**Finding the strain along [010] under uniaxial stress that sets the minimum direct gap of NaHO (Cmcm)**

We ask at which strain along [010] under uniaxial stress the minimum direct gap of NaHO (Cmcm) reaches 2.94 eV, within 0.01 eV. PBE calculations in SIESTA answer this. Calculations are available only at -4.5, -3, -1.5 and 0 %.

At −4.5 %, the result is 2.99 eV. The search began at an end of the available settings. That result exceeds the target. The next candidate is −3 %, on the only side left. It yields 2.94 eV. The tolerance is met, and the search ends here.